Finding the shear strain between [100] and [010] at which Al3Cu2Ag (P2/m) reaches a target mean nearest-neighbour distance

At which shear strain between [100] and [010] does the mean nearest-neighbour distance of Al3Cu2Ag (P2/m) reach 2.5975 Å, within 0.0006 Å? Calculations with PBEsol in Quantum ESPRESSO answer this. Runs can only be done at 0, +0.75, +1.5 and +2.25 %. Nothing in between is available.

A first run at 0 % gives a value of 2.6055 Å.

With the first run at an extreme setting giving too high a value, there was only one way to go, and +0.75 % was run next, giving 2.6015 Å.

A straight line through the two latest runs crosses the target at about +1.50 %. The run at +1.5 %, nearest to this, gives 2.5974 Å.

This lies within the tolerance, and the search ends.